This part of the data set records a search for the share of Te replaced by S that brings the lattice parameter b of WMoTe4 (single layer) to 6.2974 Å, to within 0.0060 Å, using calculations with PBE in GPAW. Runs can be carried out at 0, 25, 50, 75 and 100 % and at no other settings.

At 100 %, the starting point, the calculation yields 5.7233 Å. The search began at one end of the settings, where the result turned out too low. Only one direction was left open after that, and the following run, at 75 %, gave 5.9726 Å. A linear estimate from the last two runs places the target near 42 %, so the next run is made at the nearest available setting, 50 %. It yields 6.2842 Å. Moving in the same direction as before, since the previous step fell short, the next run at 25 % yields 6.2991 Å. With this the search was complete, since the result is within the tolerance.